This search aims to find the biaxial strain in the (0001) plane at which Si2C3 (R3m) attains a minimum direct gap of 1.48 eV, to within 0.01 eV, using PBEsol calculations in the unnamed plane-wave code. Only the settings 0, +0.5, +1 and +1.5 % were available for the calculations, and any answer must be drawn from them.

At +0.5 %, the initial run gives 1.58 eV. This is too high, and a single run does not show which way to go, so a second run is made at +1 %. It gives 1.48 eV. This lies within the tolerance, so the search ends here.